Search over strain along [110] under uniaxial stress for a target mean nearest-neighbour distance in CdSe (zinc blende)

This report covers a search for the strain along [110] under uniaxial stress that gives CdSe (zinc blende) a mean nearest-neighbour distance of 2.6602 Å within 0.0004 Å, based on PBE0 calculations in the unnamed code. Only -3, -1.5, 0, +1.5 and +3 % are available as settings for the runs.

At 0 %, the first calculation yields 2.6579 Å. The result so far is too low, and stretching a crystal usually moves its atoms apart. On that basis the search continues with +1.5 %, which returns 2.6593 Å. By a linear estimate the target lies at about +2.5 %. The nearest setting, +3 %, is run next and gives 2.6602 Å. This agrees with the target within tolerance, which ends the search.